Question: at which share of S replaced by Te does the lattice parameter a of Zn2SeS (P-4m2) reach 5.44 Å, within 0.02 Å? Calculations with PET-OMAD-S+D3(BJ) in UPET 0.3.1 answer it. The only available settings are 0, 33.3, 66.7 and 100 %.

First run at 66.7 %: 5.68 Å.

That is too high, and one run does not show which way to go, so a second run follows at 0 %: 5.44 Å. This meets the target of 5.44 Å within tolerance, and no further runs are needed.